One candidate at a time, GLLB-SC calculations in GPAW 26.7.0 give the minimum direct gap of 15 crystals that contain sulfur, until one reaches 4.4 eV within 0.1 eV. The calculations use structures relaxed with PBEsol. The mean atomic mass of each candidate is already known:

```
candidate	structure	mean atomic mass (u)
Cu2S	R-3m	53.05
ZnCd2SeS2	Imm2	72.22
MgPb4SeS4	Cm	106.03
AlCuS2	I-42d	38.66
Li3AuS2	Ibam	46.99
CdPbS2	Pmn2_1	95.93
Ge2Bi2Te3SeS	Cm	117.45
ZrTiS4	I-4	44.56
Mg2ZnS3	P-3m1	35.03
Na3SbS3	R3c	40.99
BeCd3Se2S2	P3m1	71.04
GePbSeS3	P1	75.83
BaZnSO	Cmcm	62.69
RbYS2	R-3m	59.62
ZrSO	P2_13	46.43
```

In crystals that contain sulfur, earlier results link a higher mean atomic mass mostly to a smaller minimum direct gap. This trend guides which candidate comes next.

The search begins with RbYS2, at 5.1 eV. To lower the result, ZnCd2SeS2 is chosen for its higher mean atomic mass of 72.22 u. It gives 2.3 eV. A linear estimate from the last two results gives a mean atomic mass of about 62.77 u. The closest remaining candidate, BaZnSO at 62.69 u, yields 4.3 eV. This crystal satisfies the target within tolerance and is the one sought.